Which of 12 crystals of space group C2/m that contain oxygen has a band gap of 7.560 eV, within 0.200 eV? Candidates are calculated one by one with PBE0@PBE in GPAW 26.7.0. Before these calculations, all structures had been relaxed with PBE. Each candidate comes with a known mean atomic mass, as follows:

```
candidate    mean atomic mass (u)
Li2AlGaO4                      22
Mg2In2O5                       40
Mg9ZnCd2O12                    29
Lu2Si2O7                       47
Y4AsClO4                       53
TaNO                           70
Li3Al2GaO6                     20
YTaO4                          56
Ga2O3                          37
Pb6S5O                        118
Cd2As2O7                       44
Na2ZnSnO4                      37
```

Earlier results for crystals of space group C2/m that contain oxygen show that a higher mean atomic mass mostly goes with a smaller band gap. This guides the choice.

To begin, Mg2In2O5 was calculated. It gives 4.072 eV. To bring the value up, the next candidate has a lower mean atomic mass: Li3Al2GaO6 (20 u). It returns 7.471 eV. With this result, the crystal sought is identified.